Calculations with PET-OMat-S+D3(BJ) in UPET 0.3.1 are used to find the pressure at which the volume per atom of In2TeSe (R3m) matches 28.634 Å³, with a tolerance of 0.300 Å³. Runs were possible at 0, 2, 4 and 8 GPa only, and the discussion below is confined to these settings.

The first calculation, at 8 GPa, gives 26.758 Å³. At 4 GPa, the calculation gives 28.766 Å³. This setting was selected because the preceding value was too low and because pressure lowers the volume per atom. As this value is within the tolerance of the target, the search is concluded, having required two runs in total.